For Zn4SeS3 (Pmm2), the share of Zn replaced by Mg is varied until the band gap comes to 2.101 eV within 0.040 eV, with each run calculated by PBEsol in GPAW. We can run the calculations at 0, 25, 50 and 75 %, and at no other settings.

At 75 %, the first result is 2.523 eV. Starting from an end setting gave a result that is too high. The search therefore proceeds in the one direction left open, to 50 %, where the result is 2.093 eV. With this result inside the tolerance, no further runs are needed. Between the runs, an interpolation puts exactly 2.101 eV at about 50.5 %.